# Finding the biaxial strain in the (001) plane that gives Cu2O (Pn-3m) a target minimum direct gap

Goal of this workflow: a minimum direct gap of 0.450 eV (within 0.006 eV) for Cu2O (Pn-3m), reached by adjusting the biaxial strain in the (001) plane. Each run is a PBEsol calculation in GPAW. You can choose from 0, +0.8, +1.6 and +2.4 %. Other settings cannot be run.

We start at +2.4 % and get 0.412 eV.

With the first run at the end of the range already too low, every remaining candidate lies on one side. The workflow picks +1.6 % and obtains 0.449 eV.

This meets the target within the tolerance. The search took two runs in total.